# Search among crystals that contain tungsten for a specified density

This entry records the search for a crystal, among 9 crystals that contain tungsten, with a density of 6.862 g/cm³, within 0.200 g/cm³. The density is calculated with WC in Quantum ESPRESSO, one candidate at a time.

For all candidates, the mean atomic mass is available in advance, as shown below.

| candidate | structure | mean atomic mass (u) |
|---|---|---|
| WSi2 | fluorite | 80.00 |
| WMoC2 | P-6m2 | 75.95 |
| ZrWSi | P3m1 | 101.05 |
| TaW | Cmmm | 182.39 |
| WSi2 | P6/mmm | 80.00 |
| WO3 | P4/nmm | 57.96 |
| WO3 | ReO3 type | 57.96 |
| WMoSi4 | P4/mmm | 65.36 |
| TiWC2 | P-6m2 | 63.93 |

Previous results for crystals that contain tungsten suggest that the density is mostly higher when the mean atomic mass is higher, and the candidates are chosen accordingly. WMoSi4 is taken as the starting candidate, and its density is found to be 8.064 g/cm³. With the value too high, WO3 (P4/nmm) is chosen next for its lower mean atomic mass of 57.96 u. The calculation returns 6.910 g/cm³. With this result inside the tolerance, the crystal sought has been found after two runs.